A crystal of specified band gap from crystals that contain hydrogen

rev-vdW-DF2 calculations in Quantum ESPRESSO 7.5, one candidate at a time, seek a band gap of 3.288 eV (within 0.100 eV) among 12 crystals that contain hydrogen.

The formation energy of each candidate is known from earlier calculations:

```
candidate,formation energy (eV/atom)
BaGeH4 (P4/nmm),-0.150
SrPbH4 (P4/nmm),-0.159
HS (rock salt),1.012
CuPH4 (Cmmm),0.479
MgZnSn2H6 (Amm2),0.263
MgB2H8 (P-3m1),-0.112
MgP2H8 (P-3m1),0.432
NaScH2F2 (R3m),-1.971
AgBiHN (R3m),0.570
MgIn2H8 (P-3m1),0.144
ScInH2F2 (R3m),-1.562
Si3H (P-3m1),0.040
```

For crystals that contain hydrogen, earlier results link a higher formation energy mostly to a smaller band gap. The search uses this to choose candidates.

CuPH4 comes first and gives 0.000 eV.

To bring the value up, ScInH2F2 with a lower formation energy (-1.562 eV/atom) is calculated next: 0.776 eV.

Too low, hence a lower formation energy. NaScH2F2, at -1.971 eV/atom, gives 3.249 eV.

The result is within the tolerance, and this crystal is the one sought.